For Hf2FeNiO6 (R3), we look for the biaxial strain in the (0001) plane that gives a mean nearest-neighbour distance of 2.049 Å, accepting a deviation of 0.003 Å. The runs are done with VASP 6.6.1 at the PBEsol level. For this question, only the settings 0, +1.5, +3 and +4.5 % are open to us in the runs.

The starting point is 0 %, with a result of 2.035 Å. Known from physics: stretching a crystal usually moves its atoms apart. With the current value too low, the search moves to +3 % and obtains 2.068 Å. Drawing a straight line through the last two results, we expect the target near +1.3 %. The closest setting we can use is +1.5 %. It gives 2.049 Å. With this, the target of 2.049 Å is met within the tolerance, and the search stops.